The question is at which biaxial strain in the (001) plane the volume per atom of TaNbP2 (Pc) equals 15.196 Å³, to within 0.030 Å³. It is answered by LDA calculations carried out in VASP 6.6.1. Runs are available only at the following settings: -1.5, -0.75, 0, +0.75 and +1.5 %.

First run: setting 0 %, result 15.320 Å³. Because stretching a crystal usually gives it more volume, and the value obtained so far is too high, the search moves to −0.75 %. This run gives 15.192 Å³. At −0.75 %, with 15.192 Å³, the condition is fulfilled, and the search ends after two runs. An interpolated estimate for reaching exactly 15.196 Å³ is −0.727 %.